We want to find the biaxial strain in the (111) plane at which GaCo (CsCl type) has a Fermi velocity of 2.70 ×10⁵ m/s, to within 0.01 ×10⁵ m/s, using AM05 in VASP 6.6.1. Because runs can only be done at -1.5, -0.75, 0, +0.75 and +1.5 %, the question has to be settled at one of these settings.

Starting from 0 %, the result is 2.68 ×10⁵ m/s. Because the result is too low and the trend is not yet known, a second calculation follows at +1.5 %, with 2.63 ×10⁵ m/s. Drawing a straight line through the last two results puts the target near -0.60 %, so we run at -0.75 %, the closest setting available, and get 2.70 ×10⁵ m/s. With that, the result sits within the tolerance of the target, and the search closes after three runs.

Taken together, the calculations above make up the following sequence of runs.

| strain (%) | mean Fermi velocity (×10⁵ m/s) |
|---|---|
| 0 | 2.68 |
| 1.5 | 2.63 |
| -0.75 | 2.70 |